This protocol describes a search for the pressure at which the minimum direct gap of ScGaIn2O6 (P-6m2) equals 1.93 eV within 0.02 eV. All runs use LDA in SIESTA. Before these calculations, all structures were relaxed with PBE. In this protocol, the allowed settings are fixed to 0, 2, 4, 6 and 8 GPa. Intermediate settings cannot be run.

Run 1 is made at 0 GPa. Result: 1.66 eV. Because the opening run was made at an extreme setting and already gave a value that is too low, the search can only move in one direction. We continue with 2 GPa, which yields 1.74 eV. Drawing a straight line through the last two results, we expect the target near 6.7 GPa. The closest setting we can use is 6 GPa. It gives 1.90 eV. The direction was right, but the step was too short. The next run is at 8 GPa, further on. It gives 1.98 eV. The search ends without a match. The settings 6 GPa and 8 GPa are neighbours, and the target of 1.93 eV lies between their results, but neither result is within the tolerance. The closer of the two is 6 GPa, with 1.90 eV. A straight line between the two results reaches the target at about 6.8 GPa.

All of the runs discussed so far are gathered below, in the order in which they were made.

```
pressure (GPa)	minimum direct gap (eV)
0	1.66
2	1.74
6	1.90
8	1.98
```